A crystal with a set maximum lasting d-shell moment, sought among crystals that contain germanium

Which of 16 crystals that contain germanium has a maximum lasting d-shell moment of 2.23 μB, to within 0.10 μB? To answer this, the maximum lasting d-shell moment is calculated for one candidate at a time, with PBEsol+DMFT in w2dynamics 1.1.5 on the bands of Quantum ESPRESSO 7.5. Before these calculations, the structures were relaxed with PBEsol. DMFT describes the paramagnet at 600 K. The following table shows the maximum instantaneous d-shell moment of the candidates, as found in earlier calculations.

```
candidate     structure  max. instantaneous moment of a d shell (μB)
FeSiGe           I4/mmm                                        1.626
Mn3Fe6SiGe2        Immm                                        3.090
MnGe2            I4/mcm                                        2.194
Mn4Co2SiGe        P-4m2                                        3.139
Fe6CoGe          P4/mmm                                        2.537
Mn3ZnGe2         P6/mmm                                        2.522
Fe6Ge2B           P-62m                                        2.196
Mn3CdGe2         P6/mmm                                        2.861
Ni3Ge        Cu3Au type                                        1.004
MnGe              P2_13                                        2.293
MnCrGe         P6_3/mmc                                        2.224
CrCo2Ge         Heusler                                        3.224
Al3Co4Ge           Pmmm                                        1.341
Mn2AlCo4Ge       P4/nmm                                        3.528
Fe3GePb2          P-6m2                                        2.124
LaRu2Ge2         I4/mmm                                        1.466
```

The choice is guided by earlier results for crystals that contain germanium, in which those with a larger maximum instantaneous d-shell moment mostly have a larger maximum lasting d-shell moment as well.

Starting with Fe3GePb2, we obtain a maximum lasting d-shell moment of 1.42 μB.

Since the value falls short of the target, the next candidate should have a larger maximum instantaneous d-shell moment. This is Mn3ZnGe2, at 2.522 μB, which yields 1.78 μB.

Assuming a straight line through the last two results gives an estimated maximum instantaneous d-shell moment of 3.019 μB. Of the candidates still open, Mn3Fe6SiGe2, with 3.090 μB, is closest. It gives 2.77 μB.

The last two results, taken on a straight line, point to a maximum instantaneous d-shell moment of about 2.780 μB. We therefore take Mn3CdGe2, whose maximum instantaneous d-shell moment of 2.861 μB is nearest, and obtain 2.43 μB.

From the last two results, a straight line suggests a maximum instantaneous d-shell moment of about 2.726 μB. The remaining candidate closest to this is Fe6CoGe (2.537 μB), giving 2.23 μB.

Fe6CoGe meets the target with 2.23 μB, after five runs.